### A search over crystals that contain copper for a chosen formation energy

Our goal is a crystal with a formation energy of 0.34 eV/atom, within 0.03 eV/atom, among 14 crystals that contain copper. With PBE in SIESTA, we calculate one candidate at a time until we find one.

From earlier calculations we know the mean nearest-neighbour distance of each candidate, and these values are collected in the table that follows.

| candidate | structure | mean nearest-neighbour distance (Å) |
|---|---|---|
| Cu2AgIr | P2/m | 2.6717 |
| Cu2AgBi | F-43m | 2.8660 |
| Ni2CuSn | Pm-3m | 2.5515 |
| Al2CuRu | P4mm | 2.5751 |
| LiCuPb | P6_3/mmc | 2.8083 |
| NiCuGe2 | Pnnm | 2.4756 |
| CuSnP2 | I-42d | 2.3667 |
| Al3NiCu3 | Cm | 2.5092 |
| In3Ni2Cu2Sn | Pmm2 | 2.6234 |
| CuAgSnBi | P3m1 | 2.7509 |
| CuS | P6_3mc | 2.2705 |
| Cu2P2O7 | C2/m | 1.6286 |
| Cu2O | Pn-3m | 1.8668 |
| MgCuSn | half-Heusler | 2.7064 |

Since earlier results for crystals that contain copper show that those with a larger mean nearest-neighbour distance mostly have a higher formation energy, we let the mean nearest-neighbour distance guide our choice. The first candidate is Cu2AgIr, and the calculation gives 0.26 eV/atom. Because the value is below the target, we look for a larger mean nearest-neighbour distance and take CuAgSnBi (2.7509 Å). Its result is 0.12 eV/atom. Against our expectation, the result for CuAgSnBi moved away from the target, a reminder that the mean nearest-neighbour distance is only a rough guide. The search continues. Because the value is below the target, we look for a larger mean nearest-neighbour distance and take Cu2AgBi (2.8660 Å). Its result is 0.36 eV/atom. This matches the target of 0.34 eV/atom, so the search stops after three runs.